### VCoSi (half-Heusler): finding the biaxial strain in the (001) plane for a given band gap

The band gap of VCoSi (half-Heusler) is to be brought to 0.66 eV, within 0.01 eV, by choosing the biaxial strain in the (001) plane. Each run is a G0W0@PBEsol calculation in VASP 6.6.1. The crystal structures had previously been relaxed with PBEsol. Only -3, -2, -1 and 0 % may be used as settings for the runs.

The first run, at 0 %, gives 0.81 eV. The first run, at the outermost setting, gave a value that is too high. With that, the search can only move in one direction. Next comes -1 %, with a result of 0.77 eV. A straight line through the two latest results meets the target near -3.7 %, so the next run is at -3 %: 0.66 eV. This is within the tolerance of the target, so the search ends here.